## Band gap of BN (P6_3/mmc) as a function of strain along [11-20] under uniaxial stress

BN (P6_3/mmc): the strain along [11-20] under uniaxial stress that gives a band gap of 5.15 eV within 0.01 eV is sought. Each run uses B3LYP in VASP. Before this step, each structure was relaxed with rev-vdW-DF2. Only -2.4, -1.2, 0, +1.2 and +2.4 % are open for calculation.

Run 1: 0 %, result 5.19 eV. The value is above target. To find the direction, a second run at -2.4 % gives 5.25 eV. A straight line through the last two runs reaches the target near +1.6 %. Nearest available setting +1.2 % gives 5.15 eV. That meets the target of 5.15 eV within tolerance. Search closed after three runs.